Search over biaxial strain in the (0001) plane for a chosen density in Ba6GeTeN2 (P-6m2)

The density of Ba6GeTeN2 (P-6m2) is to be brought to 5.479 g/cm³ (tolerance 0.010 g/cm³) by varying the biaxial strain in the (0001) plane. Each run uses PET-MAD-S 1.6 in UPET. Only the following settings are open for runs: -1, -0.5, 0, +0.5 and +1 %.

At 0 % the first run gives 5.380 g/cm³. With the value too low, -0.5 % is taken next, since stretching a crystal usually lowers its density. Obtained: 5.430 g/cm³. A straight line through the last two runs reaches the target at about -0.99 %. Nearest available setting -1 %: 5.480 g/cm³. The target was 5.479 g/cm³, and this result is within tolerance. Done.